At which share of Bi replaced by Sb does the density of MgBi2O6 (P4_2/mnm) reach 5.76 g/cm³, within 0.08 g/cm³? We answer this with SevenNet-l3i5 calculations in SevenNet. Calculations are available only at 0, 25, 50, 75 and 100 %.

The run at 75 % returns 6.23 g/cm³.

The result lies above the target. To find the direction, we calculate at 100 % and obtain 5.76 g/cm³. This is within tolerance, and the search ends.